We search 10 crystals of three elements for an effective electron mass of 0.134 mₑ, allowing a deviation of 0.020 mₑ. The calculations, one candidate at a time, use MS1 in VASP 6.6.1.

Earlier calculations already give the minimum direct gap for each candidate, as listed in the following table.

| candidate | minimum direct gap (eV) |
|---|---|
| Al2GeSe (I-42d) | 1.82 |
| MgGeN2 (I-42d) | 3.07 |
| BeGeN2 (I-42d) | 3.81 |
| MgZn3Se4 (P3m1) | 1.93 |
| SrAg2S2 (P-3m1) | 1.23 |
| MgTiN2 (I-42d) | 3.08 |
| Mg3BN3 (P4/mmm) | 0.84 |
| ZrPb2O4 (I4/mmm) | 2.08 |
| SrAg2Te2 (P-3m1) | 1.10 |
| TiZnN2 (I-42d) | 2.83 |

Earlier results for crystals of three elements show that those with a larger minimum direct gap mostly have a larger effective electron mass, and we use this to guide the choice of candidates. The calculation for ZrPb2O4, our first candidate, yields 0.395 mₑ. Too high. A crystal with a smaller minimum direct gap should bring us closer, so we try SrAg2Te2 with 1.10 eV, which gives 0.117 mₑ. The calculation for SrAg2Te2 gives 0.117 mₑ, within the tolerance, so we stop here after two runs.